For ZnSe (zinc blende), the pressure is varied until the minimum direct gap comes within 0.01 eV of 1.40 eV, with each setting calculated in GPAW 26.7.0 at the LDA level. No setting other than 0, 1, 2 and 4 GPa can be used in a run.

Starting at 0 GPa, the first result is 1.29 eV. Because the first run was placed at the end of the available range and its value was too low, the search is restricted to the settings on one side. The next run uses 1 GPa, and 1.35 eV is obtained. From a linear estimate based on the last two results, the target is expected near 1.8 GPa. The closest setting that can be used is 2 GPa, where 1.40 eV is obtained. The search therefore ends, the target of 1.40 eV having been reached within the tolerance after three runs.